### Which pressure gives Ga2CuAgSe4 (I-4) the lattice parameter c I want

Goal: a lattice parameter c of 11.0410 Å for Ga2CuAgSe4 (I-4), within 0.0200 Å, by adjusting the pressure. Calculations: PBEsol, GPAW 26.7.0. I have 0, 1.5, 3 and 6 GPa to choose from when setting up runs, and nothing in between.

Starting at 0 GPa, I get 11.2054 Å. The result so far is too high. Since pressure usually shortens the lattice parameters, I moved to 3 GPa, which gives 11.0435 Å. This meets the target of 11.0410 Å within the tolerance, and I stopped after two runs.